We want the band gap of Y3Sc2GaN6 (P3m1) at 0.255 eV, within 0.002 eV, and need the biaxial strain in the (11-20) plane that gets us there. Method: PBEsol, program: VASP 6.6.1. The available settings are limited to -1.6, -0.8, 0, +0.8 and +1.6 %, and the answer must be sought among these.

We started at 0 % and got 0.235 eV. Too low so far. To see which direction helps, a second run at +1.6 %: 0.254 eV. Close enough to 0.255 eV, so we're done.